For AlAs (rock salt), we search for the share of As replaced by Sb that brings the maximum zone-centre vibration frequency to 311.82 cm⁻¹. A result within 5.00 cm⁻¹ counts as a match. The method is PBEsol, and the program is the unnamed code. Only the following settings are possible for the runs: 25, 50, 75 and 100 %.

The first run is at 100 %. It gives 213.70 cm⁻¹. The search started at one end of the range, and the result was too low. That leaves only the settings on one side. I chose 75 % for the next run. The result was 242.25 cm⁻¹.

Fitting a straight line to the last two runs, we expect the target at about 14 %. We run at 25 %, as close as we can get. The result is 310.12 cm⁻¹. This is within the tolerance of the target, so the search ends.

Here are all the runs, from first to last.

```
share replaced (%)  max. vibration at Γ (cm⁻¹)
100                                     213.70
75                                      242.25
25                                      310.12
```